### Determination of the biaxial strain in its plane that yields a target band gap in In4Se3S (single layer)

At which biaxial strain in its plane does the band gap of In4Se3S (single layer) attain 1.281 eV, within a tolerance of 0.030 eV? This question is addressed by PBE calculations in GPAW. The available runs are restricted to settings of 0, +1, +2 and +4 %.

The first run, at +4 %, gives 0.825 eV. A result that is too low at the outermost setting leaves only one direction open. The subsequent run therefore used +1 %, for which the value was 1.286 eV. The value thus meets the target of 1.281 eV within the stated tolerance, and the search ends here after two runs.